Calculations with PBEsol in Quantum ESPRESSO are used to search 14 crystals of space group P4/mmm that contain ruthenium for one with a formation energy of -0.548 eV/atom, within 0.100 eV/atom. Only one candidate is calculated at a time. For each candidate, the volume per atom has been calculated previously. These values are collected in the table.

```
candidate   volume per atom (Å³)
Ca2TiRuO6                  11.37
NbAlRu2                    14.36
Ba2TiRuO6                  12.55
Ba2ZrRuO6                  13.59
CsGaRu2O6                  12.90
Sr2TiRuO6                  11.80
Al3PtRu2                   13.44
Al2RhRu                    13.13
BaSr2Ru3O9                 12.18
TiTaRu2                    14.75
Sr2RuSnO6                  12.65
CuRu                       12.53
IrRu                       13.67
Ta2NbRu3                   15.57
```

Earlier results for crystals of space group P4/mmm that contain ruthenium show a tendency for a larger volume per atom to go with a higher formation energy, and this tendency guides the search.

The first candidate is Al2RhRu, and its formation energy is found to be -0.888 eV/atom.

This is too low, so a crystal with a larger volume per atom is taken next: Al3PtRu2, whose volume per atom is 13.44 Å³. It gives -0.807 eV/atom.

A straight-line estimate gives a volume per atom of approximately 14.43 Å³ for the target. Of the candidates left, NbAlRu2 lies nearest, at 14.36 Å³, and a value of -0.565 eV/atom is found.

The crystal sought has thus been found, after three runs.